PBEsol+D3 calculations in SIESTA 5.4.2 locate the number of layers that gives As2Te3 (C2/m) an electron affinity of 4.295 eV, within 0.010 eV. A prior PBE+D3(BJ) relaxation fixes the structures used here. We can run calculations only at 1, 2, 3 and 4 layers.

The first run, at 3 layers, gives 4.241 eV. The value falls short of the target. A single run gives no direction, so we try 2 layers next and get 4.195 eV. The change goes the wrong way. The next run, at 4 layers on the other side, gives 4.292 eV. The result lies within the tolerance, which ends the search after three runs.